We search 12 films with (001) faces for an electron affinity of 0.714 eV. The tolerance is 0.100 eV. Candidates are calculated one after the other with PBE in ABINIT 10.8.3.

The band gap of the candidates, from earlier calculations, is listed below.

```
candidate     crystal structure                     film  band gap (eV)
ScN(001)              rock salt                    4.5 Å          0.525
HfSi2O6(001)                  –   8 Å, Hf at the surface          1.015
Rb2KF3(001)                   –   8 Å, Rb at the surface          4.686
CaMgS2(001)                   –  10 Å, Ca at the surface          2.605
TlI(001)              rock salt                   14.2 Å          2.498
TaNO(001)                P2_1/c                    5.1 Å          1.861
Si(001)                 diamond         13.7 Å, H-capped          1.035
MgCdS2(001)                   –  10 Å, Cd at the surface          0.354
Cs2CdF4(001)             I4/mmm                   14.9 Å          4.080
KF(001)               rock salt                   16.3 Å          5.176
TiGe2O6(001)                 C2                   17.6 Å          3.920
YTaO4(001)               P2_1/c                   11.3 Å          3.873
```

This trend holds for films with (001) faces in earlier results: a larger band gap mostly means a smaller electron affinity. It guides the next choice. We start with CaMgS2(001). It gives 1.970 eV. This is too high, so a crystal with a larger band gap is next: Cs2CdF4(001), with 4.080 eV. It gives 1.507 eV. Too high, so a crystal with a larger band gap is tried: KF(001), at 5.176 eV, which gives 0.800 eV. This crystal is the one sought, and the search stops.